Question: which of 12 films that contain gallium has an electron affinity of 5.001 eV, within 0.050 eV? The electron affinity is calculated with LDA in GPAW, one candidate at a time.

Each candidate has a known band gap from earlier work. The values are these:

\begin{tabular}{lrrr}
\hline
candidate & crystal structure & film & band gap (eV) \\
\hline
GaCu2BSe4(100) & I-4 & 13.3 Å & 0.3 \\
Ga2S3(010) & Cc & 9.5 Å & 1.9 \\
GaInTe2(11-20) & R-3m & 4.2 Å & 0.4 \\
BeGaAgS3(100) & P-1 & 14.6 Å & 0.9 \\
AlGa4As5(010) & Cm & 8.0 Å & 0.9 \\
GaP(11-20) & wurtzite & 3.8 Å & 1.9 \\
GaAlP2(100) & Pmn2\_1 & 7.7 Å & 1.8 \\
RbGaF4(100) & I-4m2 & 11.1 Å & 4.9 \\
GaSb(110) & zinc blende & 4.3 Å & 1.0 \\
GaAl3As4(010) & Cm & 8.0 Å & 1.6 \\
Al2GaAsP2(11-20) & P3m1 & 3.9 Å & 1.9 \\
AlGaSbAs(11-20) & P3m1 & 8.3 Å & 1.0 \\
\hline
\end{tabular}

In films that contain gallium, the electron affinity is mostly smaller where the band gap is larger. Earlier results show this, and we use it to choose.

Start with GaAlP2(100). Result: 4.104 eV. The last result is too low. So a crystal with a smaller band gap is next: GaCu2BSe4(100), with 0.3 eV. It gives 5.166 eV. Linear estimate from the last two results: a band gap of about 0.5 eV. The nearest remaining candidate is GaInTe2(11-20) (0.4 eV). Result: 4.982 eV. This is the crystal that was sought.